To find an elastic constant C44 of 39.7 GPa within 3.0 GPa among 16 crystals that contain tin, candidates are calculated one at a time with LDA in CP2K 2026.2. Earlier calculations give the following values of formation energy for the candidates.

```
candidate             formation energy (eV/atom)
Si5Sn (I-4m2)                               0.09
Si6SnC (R3m)                                0.28
SnC (wurtzite)                              0.83
Si3SnC4 (P-43m)                             0.10
CdSnP2 (I-42d)                             -0.07
Sn6SeS5 (P-3m1)                            -0.47
La3Sn (Cu3Au type)                         -0.51
ZnSnAsP (P3m1)                             -0.13
SnSiO4 (F-43m)                             -2.11
GeSnSe2 (P4/mmm)                           -0.26
Ge2Sn2TeSe3 (P4/mmm)                       -0.21
GeSn2Se6 (P-31m)                           -0.25
Si5Sn3 (P-4m2)                              0.14
Si2Ge3Sn (I-4m2)                            0.07
ZnSnO2 (I4mm)                              -1.45
TiSn3S8 (R-3m)                             -0.69
```

For crystals that contain tin, earlier results indicate that the elastic constant C44 is mostly higher where the formation energy is higher. This guides the choice.

1. First, Si3SnC4 is calculated, giving 210.9 GPa.
2. A lower formation energy should lower the result, so SnSiO4 (-2.11 eV/atom) is calculated next, giving 40.9 GPa.

This result is within tolerance of the target, so this is the crystal sought.